Which biaxial strain in the (100) plane brings the mean nearest-neighbour distance of AlCu2Ag2 (Immm) to a set value?

At which biaxial strain in the (100) plane does the mean nearest-neighbour distance of AlCu2Ag2 (Immm) reach 2.6331 Å, within 0.0020 Å? You answer this with EAM calculations in LAMMPS. For this task, you pick your runs from -2.4, -1.2, 0, +1.2 and +2.4 % and from nothing else.

The first run, at 0 %, gives 2.6676 Å. The current value is too high. From physics we know that stretching a crystal usually moves its atoms apart, so -2.4 % is the sensible next choice. It yields 2.6335 Å. The value is within the tolerance, and the search ends after two runs.